The strain along [001] under uniaxial stress is sought at which Ti2SiO6 (C2) has a density of 2.499 g/cm³, within 0.005 g/cm³, using calculations with PBEsol in GPAW 26.7.0. No settings other than -3, -2, -1 and 0 % were accessible to the calculations.

A first calculation at 0 % gives 2.409 g/cm³. The result is too low, and because stretching a crystal usually lowers its density, the search moves to −1 %, where the value is 2.435 g/cm³. A linear estimate from the last two runs puts the target near −3.5 %. The closest setting available is −3 %, which gives 2.502 g/cm³. This lies within the tolerance, and the search ends after three runs.